# Finding the shear strain between [100] and [010] that gives FeAsS (P2_1/c) a chosen band gap

The task here is to find the shear strain between [100] and [010] that brings the band gap of FeAsS (P2_1/c) to 0.661 eV, with a tolerance of 0.006 eV. The answer comes from calculations with WC using SIESTA. Calculations are available only at the following settings: 0, +2.25, +4.5 and +6.75 %.

At 0 %, the first calculation gives 0.787 eV. Since the first run already sat at one end of the range of settings and its value was too high, the remaining candidates all lie on one side of it. Of these, +2.25 % comes next, and it gives 0.768 eV. The direction was right, but the step was too small. A run further on, at +6.75 %, gives 0.662 eV. With this, the target of 0.661 eV is met within the tolerance, and the search is complete.